Here is how I found the strain along [001] under uniaxial stress at which ZrPtS4 (C2/m) has a volume per atom of 21.340 Å³, to within 0.010 Å³. All runs were done with rVV10 in the unnamed code. Bear in mind that the calculations can be set up at -1.6, -0.8, 0, +0.8 and +1.6 % and at no other settings.

I started at 0 % and got 21.421 Å³. Since the value was too high and stretching a crystal usually gives it more volume, the sensible next step was -1.6 %. It gave 21.286 Å³. From a linear estimate based on the last two runs, the target should lie near -0.96 %, so I went to the nearest available setting, -0.8 %, and got 21.346 Å³. Since this lies within the tolerance, the search was complete after three runs.